This brief records a search for the strain along [001] under uniaxial stress that brings the volume per atom of GaAlAs2 (P-4m2) to 22.92 Å³, to within 0.01 Å³, using PBEsol as implemented in VASP. Calculations are available only at the following settings: -0.8, 0, +0.8 and +1.6 %.

A first calculation is made at +1.6 %, with the result 22.95 Å³. At this stage the result is too high. It is known that stretching a crystal usually gives it more volume. The search therefore moves to +0.8 %, where the value is 22.88 Å³. Although the target of 22.92 Å³ lies between the results for the neighbouring settings +0.8 % and +1.6 %, neither is within the tolerance. The closest result belongs to +1.6 %, namely 22.95 Å³. By linear interpolation, the target would be reached at approximately +1.26 %.